## Screening crystals of space group P6_3mc that contain selenium by band gap

Which of 11 crystals of space group P6_3mc that contain selenium comes to a band gap of 0.57 eV, give or take 0.06 eV? To find out, PBE calculations in GPAW are run for one candidate at a time.

Earlier calculations give the mean nearest-neighbour distance of each candidate, as listed in the table below.

```
candidate	mean nearest-neighbour distance (Å)
ZnPbSeS	2.5466
Zn3Te2Se	2.5753
ZnSe	2.4813
ZnHgSe2	2.5446
MgZnSe2	2.5093
Cd2SeS	2.5922
Zn3Se2S	2.4161
Zn2SeS	2.3859
Cd3Te2Se	2.7656
Hg2SeS	2.6310
Cd4Te3Se	2.7517
```

Earlier results for crystals of space group P6_3mc that contain selenium point to a tendency for the band gap to be smaller when the mean nearest-neighbour distance is larger, and the search makes use of this.

The calculation for Cd3Te2Se, the first candidate, yields a band gap of 0.29 eV.

That is too low, so a crystal with a smaller mean nearest-neighbour distance is chosen next: Cd4Te3Se, whose mean nearest-neighbour distance is 2.7517 Å. It gives 0.57 eV.

The value is close enough to the target of 0.57 eV, so the search ends with this crystal.